Question for this entry: at which biaxial strain in the (001) plane does the mean nearest-neighbour distance of ErNbO4 (I-4m2) come to 2.048 Å (within 0.001 Å)? I answer it with SevenNet-0 runs in SevenNet. For this, I am restricted to runs at 0, +1.5, +3 and +4.5 %.

I started at 0 % and got 2.035 Å. So far the result is too low. I know that stretching a crystal usually moves its atoms apart, so the next setting to try was +1.5 %. It gave 2.041 Å. A straight line through the last two runs reaches the target at about +3.3 %. The nearest setting available is +3 %, which gives 2.048 Å. Close enough to 2.048 Å. Search done.